# Finding the biaxial strain in the (001) plane that gives CaWO4 (I4_1/a) a target density

Runs with PBE in Quantum ESPRESSO are used to find the biaxial strain in the (001) plane at which the density of CaWO4 (I4_1/a) equals 6.01 g/cm³ within 0.01 g/cm³. Calculations are available only at the following settings: -3, -2, -1 and 0 %.

The search begins at −2 %, with a result of 6.08 g/cm³.

So far the result is too high. It is known that stretching a crystal usually lowers its density. The search therefore continues with −1 % and obtains 6.01 g/cm³.

This lies within the tolerance of the target, so the search ends after two runs.